The question considered is which of 13 crystals of two elements reaches a transverse speed of sound of 1.98 km/s, with a tolerance of 0.08 km/s. The transverse speed of sound is computed candidate by candidate, with PET-OMAD-S in UPET 0.3.1.

Each candidate's mean nearest-neighbour distance has already been calculated. The values are given in the table below.

| candidate | structure | mean nearest-neighbour distance (Å) |
|---|---|---|
| GeC7 | P-43m | 1.6434 |
| In2O3 | R-3c | 2.1329 |
| Al3Cu | R-3m | 2.6358 |
| Pd3Sn | Cu3Au type | 2.8087 |
| Ba3Sr | Fm-3m | 4.1801 |
| Al2In | I4/mmm | 2.8870 |
| PdSi | CsCl type | 2.6212 |
| LiPt5 | P6/mmm | 2.6888 |
| Al2S3 | Cc | 2.2264 |
| TaMo3 | P4/mmm | 2.7291 |
| NaPb | P4/mmm | 3.3567 |
| BaZn | CsCl type | 3.4612 |
| PdPt | P4/mmm | 2.7477 |

Earlier results for crystals of two elements show that those with a larger mean nearest-neighbour distance mostly have a lower transverse speed of sound. This guides the choice of the next candidate.

1. For Al3Cu, the first crystal calculated, the transverse speed of sound is 2.50 km/s.
2. The value is above the target. Next comes a crystal with a larger mean nearest-neighbour distance: Pd3Sn, at 2.8087 Å. Its result is 2.34 km/s.
3. The straight line through the two most recent results reaches the target at a mean nearest-neighbour distance of about 3.1977 Å. NaPb, whose mean nearest-neighbour distance of 3.3567 Å is nearest, yields 1.34 km/s.
4. On a straight line through the last two points, the target corresponds to a mean nearest-neighbour distance of approximately 3.0060 Å. The nearest remaining crystal, Al2In (2.8870 Å), gives 1.50 km/s.

The search closes here without a result. According to the results collected and the rule used to guide the search, a crystal meeting the aim would have a mean nearest-neighbour distance from 2.8087 Å to 2.8870 Å, and no untried candidate lies in this range. The closest approach, 2.34 km/s, belongs to Pd3Sn.